Using LDA in CP2K, runs on SiGe (wurtzite) are made at several values of strain along [11-20] under uniaxial stress until the volume per atom comes to 20.42 Å³, within 0.02 Å³. It should be recorded that runs were possible at -1.2, 0, +1.2 and +2.4 % and at no other settings.

The initial run at +1.2 % returned 20.73 Å³. Given that stretching a crystal usually gives it more volume, a value that is too high indicates on which side the next setting should lie. Accordingly, 0 % was chosen and gave 20.57 Å³. According to a linear estimate based on the last two runs, the target lies at about -1.1 %. The nearest possible setting is -1.2 %, and it gave 20.41 Å³. The result agrees with the target of 20.42 Å³ within the tolerance, so no further runs are needed. The search took three runs.